Among crystals that contain titanium: a crystal with a target Debye temperature

Which of 10 crystals that contain titanium has a Debye temperature of 413.54 K, within 9.00 K? This is found by calculations with MACE-MPA-0 in MACE 0.3.16, one candidate at a time. Values of volume per atom from earlier calculations are available for all candidates. They are shown here.

```
candidate     structure  volume per atom (Å³)
HfTi2N3            P2/m                10.368
Ti5NbN6           P-3m1                 9.747
TiWSi2Ge2          P4mm                14.617
TiAlRu             I4mm                14.846
EuTiSO2          P4/mmm                15.146
TiZn3        Cu3Au type                15.173
TiTa3C4           Pm-3m                10.915
HfTiSiGeO8        I-4m2                10.908
TiTaNbCo9          P4mm                12.020
TiZn2       cubic Laves                15.094
```

The choice is guided by earlier results for crystals that contain titanium. In these, a larger volume per atom mostly went with a lower Debye temperature. First, TiTa3C4 is calculated. The result is 637.57 K. Too high a value is found. Next comes TiZn2, whose volume per atom is larger, at 15.094 Å³. The result is 413.49 K. This crystal is accordingly the one looked for, and no further crystals are examined.